To find which of 10 crystals that contain silicon has a minimum direct gap of 1.01 eV within 0.20 eV, calculations with HSE06 in VASP 6.6.1 were carried out candidate by candidate. Relaxation of the crystal structures had been carried out with PBE before these calculations. For all candidates, the mean atomic mass is known in advance, as listed below.

| candidate | structure | mean atomic mass (u) |
|---|---|---|
| MgAl2SiO6 | P-6m2 | 20.23 |
| Si2CO6 | C222 | 18.24 |
| CaGaSiH | P3m1 | 34.72 |
| BaZrSi3O9 | P-6c2 | 32.63 |
| Si3C5 | P-43m | 18.04 |
| ZrSi5Ge6 | P3m1 | 55.62 |
| BeSiN2 | I-42d | 16.28 |
| SiGe4PbN8 | C2/m | 45.56 |
| SiPbO3 | R32 | 56.66 |
| RuSi | P2_13 | 64.58 |

For crystals that contain silicon, earlier results indicate that the minimum direct gap is mostly smaller where the mean atomic mass is higher. This was taken into account when the candidates were chosen. The calculation for SiPbO3, taken first, gave 1.70 eV. This result is too high, so a candidate with a higher mean atomic mass was taken next: RuSi, with a mean atomic mass of 64.58 u. It gave 0.96 eV. With this, the sought crystal was found after two runs in total.